The task is to find the strain along [001] under uniaxial stress at which Bi2SeO2 (I4/mmm) has a band gap of 1.173 eV, within 0.004 eV. The runs use HSE06@PBE in GPAW 26.7.0. The crystal structures were relaxed beforehand with another method, PBEsol. Runs can be done only at -2.4, -1.6, -0.8 and 0 %.

The first run, at 0 %, gives 1.200 eV. At the outermost setting the value was already too high. The remaining settings therefore all lie on one side, and -1.6 % comes next, giving 1.145 eV. Drawing a straight line through the last two results puts the target at about -0.79 %, so -0.8 % is run next and gives 1.174 eV. That result is close enough to the target of 1.173 eV, and the search stops after three runs.